To identify which of 11 crystals of space group Cm reaches a band gap of 1.961 eV within 0.200 eV, the band gap is calculated candidate by candidate with r2SCAN as implemented in the unnamed plane-wave code. The crystal structures had previously been relaxed with PBE. Each candidate's mean atomic mass, already known, is given in the table below.

```
candidate    mean atomic mass (u)
Zn6Al3GaO12                 33.41
Sc2Nb2AgAu                  96.76
Y2SiGeO7                    35.50
Si3Ge4SnPbC                 71.27
Sc2Ge2Te5                   97.02
Zn4CdGeO6                   45.21
Cd5Se2S3                    81.62
Ti4SN4O                     29.56
Si2Ge3Sn2C                  65.44
ZrHfSiGeO8                  41.54
Fe2CoNi                     57.33
```

Earlier results indicate that, within crystals of space group Cm, the band gap mostly falls as the mean atomic mass rises: those with a higher mean atomic mass have a smaller band gap. The search was directed on this basis.

A value of 0.000 eV is found for the first candidate, Sc2Nb2AgAu.

The result lies below the target. Accordingly, Si3Ge4SnPbC, whose mean atomic mass of 71.27 u is lower, is calculated next and gives 0.000 eV.

This result is too low, so a crystal with a lower mean atomic mass is taken next: Zn4CdGeO6, with a mean atomic mass of 45.21 u. It gives 1.015 eV.

To raise the result, a crystal with a lower mean atomic mass is selected: Zn6Al3GaO12 (33.41 u). Its calculation yields 1.984 eV.

This crystal is therefore the one that was sought, and the search was concluded after four runs.